This brief records a search among 15 crystals of space group Fm-3m for a minimum direct gap of 3.9 eV (tolerance 0.2 eV). Each candidate is calculated in turn with GPAW 26.7.0 at the HSE06@PBE level. The structures used here are those obtained from an earlier relaxation with r2SCAN.

Known values of mean atomic mass for the candidates are listed in the following table.

| candidate | mean atomic mass (u) |
|---|---|
| Rb2AgBiCl6 | 70.0 |
| Sr2AlBiO6 | 50.7 |
| K2NaAlF6 | 24.2 |
| K2TaSbO6 | 47.7 |
| Sr2HfGeO6 | 52.2 |
| Na2PtH6 | 27.5 |
| YAg3Br6 | 89.2 |
| Rb2PtI6 | 125.3 |
| Na2PtI6 | 111.4 |
| K2TeI6 | 107.5 |
| Rb2SnBr6 | 85.5 |
| Cs2TeBr6 | 97.0 |
| K3SbBr6 | 71.8 |
| Ba2CaMoO6 | 50.7 |
| Tl3SbBr6 | 121.4 |

The selection is guided by a trend seen in earlier results for crystals of space group Fm-3m: those with a higher mean atomic mass tend to have a smaller minimum direct gap.

Calculation begins with K2NaAlF6, which gives 9.5 eV.

The value lies above the target. Moving to a higher mean atomic mass, the next choice is Cs2TeBr6 (mean atomic mass: 97.0 u), with the result 2.9 eV.

The straight line through the two most recent results reaches the target near a mean atomic mass of 86.0 u. Rb2SnBr6, with 85.5 u, is the closest candidate left. Its result is 2.3 eV.

Rb2SnBr6 does not follow the expected trend: its result lies further from the target. This shows that mean atomic mass is not all that counts. The search continues. Since the value falls short of the target, the next candidate has a lower mean atomic mass. This is Rb2AgBiCl6 (70.0 u), which yields 3.9 eV.

Since the value is sufficiently close to the target of 3.9 eV, this is the crystal that was being looked for. The search required four runs.